Problem: at which biaxial strain in the (001) plane does the volume per atom of BiBrO (Pnma) reach 21.404 Å³, within 0.030 Å³? I answer this with PBEsol calculations in VASP. For the calculations, I am limited to 0, +0.75, +1.5 and +2.25 %.

Starting at +1.5 %, I get 21.815 Å³. 0 % is the next setting I try, because the value is too high and stretching a crystal usually gives it more volume. It yields 21.404 Å³. With this I have met the target of 21.404 Å³ after two runs.